**Matching a required longitudinal speed of sound within crystals that contain strontium**

The search covers 10 crystals that contain strontium. Longitudinal speed of sound is calculated successively with PET-MAD-S 1.6+D3(BJ) in UPET 0.3.1 until a value within 0.090 km/s of 3.769 km/s is found. The table lists the volume per atom of every candidate, taken from earlier calculations.

```
candidate          volume per atom (Å³)
Ba5Sr3Zn4S12 (Pm)                  25.1
BaSr7Zn4S12 (Pm)                   23.6
SrO (rock salt)                    17.0
SrSiAs2 (I-42d)                    24.9
SrSe (rock salt)                   30.3
Ba3SrF8 (Pm-3m)                    18.7
SrS (rock salt)                    27.2
SrTe (rock salt)                   36.7
SrV2O6 (Fm-3m)                     11.5
BaSrBi (Imm2)                      41.0
```

Trend used for selection, valid for crystals that contain strontium: a larger volume per atom usually goes with a lower longitudinal speed of sound, according to earlier results.

1. The first candidate is SrS. Its longitudinal speed of sound is 5.306 km/s.
2. Above target. A candidate with a larger volume per atom is taken: SrTe, volume per atom = 36.7 Å³, giving 3.718 km/s.

The crystal sought has been found, after two runs.